### Target band gap of Al3GaO6 (R-3): determination of the strain along [0001] under uniaxial stress

The strain along [0001] under uniaxial stress is sought at which Al3GaO6 (R-3) has a band gap of 4.576 eV within 0.030 eV. Each run is a PBE calculation in GPAW. The structures used here are those relaxed with PBEsol. Calculations are available only at -3, -1.5, 0, +1.5 and +3 %.

A first run at +3 % yields 4.351 eV. Since the first run, at an extreme setting, came out too low, only the settings on one side remain. Setting +1.5 % follows and gives 4.583 eV. The target 4.576 eV is met within the tolerance, which ends the search after two runs. Interpolation between the runs puts exactly 4.576 eV at about +1.55 %.